The question is which pressure gives Al2GaBN4 (P3m1) a band gap of 5.053 eV, allowing 0.020 eV. It is settled by HSE06@PBE calculations in GPAW. Relaxed structures served as input, obtained beforehand with PBEsol. The data cover the settings 0, 3, 6, 9 and 12 GPa and no others.

The first run, at 0 GPa, gives 4.854 eV.
Too low a value at the very first setting, which lies at one end of the range, leaves settings on one side only. Of these, 6 GPa is tried next and gives 5.052 eV.
The search is complete after two runs, since the result lies within the tolerance.